Choosing among crystals of three elements to match a set band gap

This page records a search among 11 crystals of three elements for a band gap of 6.7 eV, with a tolerance of 0.2 eV. Each candidate is calculated in turn with G0W0@HSE06 in VASP 6.6.1. Before these calculations, all structures had been relaxed using HSE06. The table below gives the mean atomic mass of each candidate, which is already known.

| candidate | structure | mean atomic mass (u) |
|---|---|---|
| Na2CO3 | P6_3/mmc | 18 |
| YBiO3 | P3m1 | 69 |
| CaTiS3 | I4/mcm | 37 |
| Al3BP4 | Amm2 | 27 |
| CaTiO3 | I4/mcm | 27 |
| SiC2N4 | Pn-3m | 15 |
| TiPbS3 | P4mm | 70 |
| Sc2AlN3 | C2/c | 26 |
| ZnGeAs2 | I-42d | 72 |
| AlInP2 | P3m1 | 51 |
| LiGaS2 | I-42d | 35 |

The choice is guided by earlier results for crystals of three elements, in which candidates with a higher mean atomic mass mostly have a smaller band gap.

The search begins with TiPbS3, giving 1.5 eV. The result is too low. Choosing a lower mean atomic mass, we take Na2CO3, whose mean atomic mass is 18 u, and get 6.7 eV. The result meets the target of 6.7 eV, so this is the crystal we wanted.